I look for the share of Mg replaced by Zn that gives Mg2SiGeO6 (Cc) a formation energy of -2.6680 eV/atom, within 0.0300 eV/atom. Method: r2SCAN, run in VASP. I have no settings other than 0, 25, 50 and 75 % to work with.

The first run, at 25 %, gives -2.5840 eV/atom. The result is too high. With only one point I do not know which way to move, so I run 75 %: -2.2798 eV/atom. A linear estimate gives about 11 %. I take 0 %, the nearest setting, and get -2.7435 eV/atom. The search ends without a match. 0 % and 25 % are neighbouring settings whose results bracket -2.6680 eV/atom, yet both miss the tolerance. I keep 0 % as the closest, at -2.7435 eV/atom. Interpolating linearly, -2.6680 eV/atom would be reached at about 12 %.